Question: what pressure gives ZnCu (CsCl type) a Grüneisen parameter of 2.235, within 0.010? Runs at several settings with PBEsol in Quantum ESPRESSO 7.5 answer it. Only the following settings can be run: 0, 2.5, 5 and 10 GPa.

We start at 10 GPa and obtain 2.058. Next run: 5 GPa, which gives 2.186. It was chosen because the first run used a setting at one end of the range and gave too low a value, so all remaining candidates lie on one side. Drawing a straight line through the last two points puts the target near 3.1 GPa. We run at 2.5 GPa, the closest setting, and get 2.233. That is close enough to the target 2.235, and the search ends after three runs.